For BeSe (zinc blende), the pressure that gives a lattice parameter a of 5.1007 Å, within 0.0100 Å, is sought with PBEsol calculations in VASP. Only the settings 0, 3, 6 and 12 GPa are available for runs.

The first run, at 0 GPa, gives 5.1345 Å. Because pressure usually shortens the lattice parameters, a value that is too high points to 3 GPa. That setting gives 5.0745 Å. Between the neighbouring settings 0 GPa and 3 GPa the result passes 5.1007 Å, yet neither result is within tolerance. Closest: 3 GPa, with 5.0745 Å. Interpolating linearly gives about 1.7 GPa.